# Identifying a crystal with a specified electron affinity among films with (010) faces that contain sulfur

The question is which of 12 films with (010) faces that contain sulfur has an electron affinity within 0.050 eV of 4.324 eV. LDA calculations in VASP 6.6.1 are done for one candidate at a time. All structures used here had previously been relaxed with PBEsol. Earlier calculations provide the band gap for all candidates, as listed below.

```
candidate        crystal structure    film  band gap (eV)
Pb5SeS4(010)                  Immm   8.9 Å            0.7
PbSO3(010)                  P2_1/m  10.6 Å            3.0
GePbSeS(010)                Pmn2_1  11.5 Å            0.6
Ge2TeS(010)                     Cm   8.0 Å            0.7
SnS(010)                      Pnma   8.0 Å            1.0
Na2SO4(010)                   Fddd  12.2 Å            4.3
Pb3SeS2(010)                  Immm   9.0 Å            0.7
Ge3TeSeS(010)                   Cm   9.9 Å            0.6
Ge5Te2Se2S(010)                 Cm   8.0 Å            0.5
AlAgSeS(010)                    Cc   4.1 Å            2.5
Cu2GeS3(010)                    Cc  16.7 Å            0.4
LiGaS2(010)                 Pna2_1  15.8 Å            2.8
```

For films with (010) faces that contain sulfur, earlier results indicate that the electron affinity is mostly smaller when the band gap is larger. This rule guided the next choice. Starting with Cu2GeS3(010), the calculated electron affinity is 4.883 eV. Too high a value calls for a larger band gap. The next candidate, SnS(010) with 1.0 eV, gives 4.300 eV. With this result the search is complete: this crystal is the one required.